Tuning the lattice parameter c of ZnPbTe2 (I4/mcm) by pressure

At which pressure does ZnPbTe2 (I4/mcm) reach a lattice parameter c of 7.158 Å, within 0.010 Å? We determine this by CHGNet 0.3.0 calculations with the chgnet package. The runs can only be carried out at the following settings: 0, 2, 4 and 8 GPa.

We begin with 0 GPa, which yields 7.266 Å.

Known from physics: pressure usually shortens the lattice parameters. With the current value too high, the search moves to 2 GPa and obtains 7.160 Å. The target is reached within the tolerance after two runs, and the search is complete.